This search determines the share of Mg replaced by Cd that brings the distance to the site's neighbours of Mg5Al3 (C2) to 3.0265 Å (tolerance 0.0004 Å). Each run is a PET-MAD-S 1.6 calculation in UPET. Runs are available only at 0, 5, 10 and 20 %.

Run 1 at 5 %: 3.0327 Å. Above target. A second point at 0 % is needed to see the direction and gives 3.0350 Å.

From the last two runs, a straight line places the target at roughly 18.5 %, so the nearest available setting, 20 %, is run next and gives 3.0267 Å. The value falls inside the tolerance, and the search ends here.

The complete set of runs, in the order they were made, appears in the table below.

| share replaced (%) | mean distance to neighbours (Å) |
|---|---|
| 5 | 3.0327 |
| 0 | 3.0350 |
| 20 | 3.0267 |